A target formation energy among crystals that contain hafnium

Which of 9 crystals that contain hafnium reaches a formation energy of -3.1837 eV/atom, within 0.0900 eV/atom, is settled by calculation. With PBE in CP2K, the candidates are treated one at a time.

The following table lists the known mean atomic mass of every candidate.

| candidate | structure | mean atomic mass (u) |
|---|---|---|
| HfCoSi2 | Pmma | 73.40 |
| HfTaWC3 | I4mm | 96.55 |
| KScHf2Se6 | Amm2 | 91.49 |
| Ba3HfTi2O9 | P4mm | 55.35 |
| HfTiGe2 | Pmma | 92.90 |
| Hf5CN4 | I4/m | 96.05 |
| Hf2NbWO8 | P1 | 63.48 |
| ZrHf4PC4 | R3m | 88.42 |
| Zr2Hf3N5 | C2/m | 78.80 |

Within crystals that contain hafnium, earlier results show a higher mean atomic mass mostly paired with a higher formation energy, and this is what guides the choice here.

Starting with HfTiGe2, we find a formation energy of -0.4410 eV/atom.

The result lies above the target. We therefore turn to a crystal with a lower mean atomic mass, namely Ba3HfTi2O9 (55.35 u), and obtain -3.1958 eV/atom.

This crystal is therefore the one we were looking for.